This search covered 12 crystals that contain nitrogen and sought a minimum direct gap of 0.602 eV, within 0.100 eV. Each candidate was calculated individually with vdW-DF-cx using SIESTA 5.4.2. The calculations were carried out on structures relaxed with PBE.

Each candidate is listed below together with its known mean atomic mass.

| candidate | mean atomic mass (u) |
|---|---|
| Y2Al2BN5 (R3m) | 31.3 |
| Ge5SnN8 (F-43m) | 42.4 |
| Ti3Si3N8 (P-6) | 24.3 |
| Sc5InN6 (Cmmm) | 35.3 |
| La4Te3N2 (Pnnm) | 107.4 |
| Zr3Sn3N8 (R-3m) | 53.0 |
| ZnSiN2 (Pna2_1) | 30.4 |
| Zr5SnN8 (F-43m) | 49.1 |
| Zr3Si3N8 (R-3m) | 33.6 |
| Ga3InN4 (Pc) | 47.5 |
| ScAlN2 (C2/m) | 25.0 |
| MgSiN2 (I-42d) | 20.1 |

Previous results on crystals that contain nitrogen showed the mean atomic mass and the minimum direct gap mostly moving in opposite directions, those with a higher mean atomic mass having a smaller minimum direct gap. This guided the search.

For Y2Al2BN5, calculated first, the minimum direct gap came out as 1.708 eV. The value lay above the target, and the search moved to a higher mean atomic mass. The candidate Zr3Sn3N8, with a mean atomic mass of 53.0 u, gave 1.697 eV. This result was too high, so a crystal with a higher mean atomic mass was taken next: La4Te3N2, with 107.4 u, gave 0.600 eV. The search among crystals ended here, as this candidate matched the target within the tolerance.